Runs with PBE in SIESTA are used to find the thickness of a film with (11-20) faces at which the ionisation energy of GaIn3As4 (R3m) equals 4.892 eV within 0.003 eV. Calculations are available only at the following settings: 4.3, 6.5, 8.6 and 10.8 Å.

A first calculation at 4.3 Å yields 5.117 eV. Starting at an extreme setting gave a value above the target. The remaining candidates therefore all lie on one side, and 8.6 Å is tried next. The result is 4.891 eV. Here the result meets the tolerance, and the search ends.